## TiOs (CsCl type): share of Os replaced by Ru required for a target volume per atom

Runs with TPSS in VASP are used to locate the share of Os replaced by Ru at which the volume per atom of TiOs (CsCl type) equals 14.42 Å³, within 0.02 Å³. The calculations can be done at 0, 33.3, 66.7 and 100 % and at no other settings.

The first calculation, at 33.3 %, yields 14.53 Å³. Result too high, direction unknown from one point. Run at 0 % gives 14.59 Å³.

From a linear estimate through the last two points, the target lies at about 94 %. The nearest setting available is 100 %, which gives 14.39 Å³. Bracket 33.3 % to 100 %. Intermediate run at 66.7 %: 14.47 Å³. Between 66.7 % and 100 % there is no further setting, and the target 14.42 Å³ lies between their results without either being within tolerance. Nearest result: 14.39 Å³, from 100 %. Estimated crossing by straight line: about 88 %.

Below is a list of each run from first to last.

| share replaced (%) | volume per atom (Å³) |
|---|---|
| 33.3 | 14.53 |
| 0 | 14.59 |
| 100 | 14.39 |
| 66.7 | 14.47 |